# NaNO2 (Imm2): setting the lattice parameter c by changing the pressure

At which pressure does the lattice parameter c of NaNO2 (Imm2) reach 5.326 Å, within 0.030 Å? Calculations with PET-OMat-S in UPET answer this. Only the values 0, 2.5, 5 and 10 GPa can be sampled in the calculations.

We start at 0 GPa. The result is 5.623 Å.
The value is too high at this point. We moved to 5 GPa, since pressure usually shortens the lattice parameters. The new value is 5.399 Å.
The direction was right, but the step was too small. A run further on, at 10 GPa, gives 5.265 Å.
None of the available settings fits. The target of 5.326 Å lies between the results of the neighbouring settings 5 GPa and 10 GPa. Neither is close enough. The best is 10 GPa, which gives 5.265 Å. By a straight line, the target would be reached at about 7.7 GPa.